At which biaxial strain in the (001) plane does SiGe2SnO8 (P2/m) have an in-plane stress of -2.41 GPa, within 0.30 GPa? We answer this question with PBEsol calculations in VASP. Only the settings -1, -0.5, +0.5 and +1 % are open to us for calculations.

We start at -1 % and obtain -3.46 GPa.
So far the result is too low. We know that more stretching needs more tensile stress. This points to -0.5 %, which yields -1.73 GPa.
The target of -2.41 GPa lies between the results for -1 % and -0.5 %, two neighbouring settings, but neither result falls within the tolerance. The closest is -0.5 %, with -1.73 GPa. A straight line between the two results reaches the target at about -0.70 %.